For LaNb2AgO7 (I-4m2), the pressure is varied until the change in volume per atom comes to -6.053 % within 0.300 %. Runs use the unnamed code with PBEsol. Only the settings 2.5, 5, 7.5 and 10 GPa are available for runs.

Starting at 10 GPa, the result is -7.842 %. The first run used an end of the available range and gave a value below the target. Only settings on one side remain, so 7.5 GPa is run next. It gives -6.131 %. This meets the target -6.053 % within the tolerance. The search ends here, after two runs.